For AlGa2As3 (Imm2), the biaxial strain in the (001) plane giving a band gap of 0.722 eV within 0.020 eV is sought through PBEsol calculations in GPAW. We considered exclusively the values -2, -1, 0, +1 and +2 %.

Initially, at 0 %, the value is 0.862 eV.

The value exceeds the target. Since a single run gives no direction, we try +2 % next, obtaining 0.585 eV.

Next comes +1 %, the setting closest to the linear estimate of about +1.0 %. It gives 0.726 eV.

This lies within the tolerance of the target, so the search ends after three runs.